Using VASP 6.6.1 with PBEsol, we search for the share of Re replaced by Fe at which the Grüneisen parameter of TiRe (CsCl type) equals 1.71 to within 0.02. We are restricted here to a fixed set of settings, namely 0, 25, 50, 75 and 100 %.

We begin at 100 %, which gives 1.53. Since the first run sat at an extreme setting and gave too low a value, only one direction is left to search. The next run used 75 %. It gave 1.59.

A straight line through the last two runs reaches the target at about 25 %. The nearest setting available is 25 %, which gives 1.67. We moved in the right direction but did not go far enough. The next run is at 0 %, further on, and gives 1.77. At this point the search stops. The results for 0 % and 25 %, two adjacent settings, enclose the target of 1.71, but neither is within the tolerance, and no setting lies between them. Of the two, 25 % comes closest with 1.67. Interpolating linearly, one would expect the target near 15 %.

Let us collect the runs from this section in one table, keeping the order in which they were done.

| share replaced (%) | Grüneisen parameter at 300 K |
|---|---|
| 100 | 1.53 |
| 75 | 1.59 |
| 25 | 1.67 |
| 0 | 1.77 |